At which biaxial strain in the (110) plane does W (bcc) have a Fermi velocity of 8.28 ×10⁵ m/s, to within 0.01 ×10⁵ m/s? Calculations with PBEsol in VASP are used to answer this. We can run the calculations at -1.5, -1, -0.5 and 0 %, and at no other settings.

At 0 %, the first result is 8.22 ×10⁵ m/s. Too low at the extreme setting means the remaining settings are all on one side. The next run uses -1 % and returns 8.34 ×10⁵ m/s. The linear estimate through the last two points is about -0.50 %. At -0.5 %, the nearest setting available, the result is 8.28 ×10⁵ m/s. With this result inside the tolerance, no further runs are needed.